To find the biaxial strain in the (110) plane that gives BaF2 (fluorite) a mean nearest-neighbour distance of 2.72 Å (within 0.01 Å), we ran a series of PBE calculations in VASP. Keep in mind that the calculations are available at -3, -2, -1 and 0 % and at no other settings.

Starting at −2 %, we obtain 2.68 Å. The current value is too low, and stretching a crystal usually moves its atoms apart. This points to −1 % as the next setting. The run gives 2.70 Å. From a linear estimate through the last two points, the target should be reached at roughly 0.0 %. Running at the nearest setting, 0 %, gives 2.72 Å. That meets the target within the tolerance, which ends the search after three runs.